We want to find the biaxial strain in the (001) plane at which the mean nearest-neighbour distance of MoSnO5 (P2_1/m) comes to 1.8893 Å, to within 0.0008 Å, and use rev-vdW-DF2 calculations in VASP 6.6.1 for this purpose. Runs exist for -0.8, 0, +0.8 and +1.6 % and for no other settings, so the question has to be answered on this grid.

At +0.8 %, the starting point, the result is 1.8838 Å. As stretching a crystal usually moves its atoms apart, and the present value is too low, the search moves towards +1.6 %. With this setting we obtain 1.8892 Å. This agrees with the target within the tolerance, which concludes the search.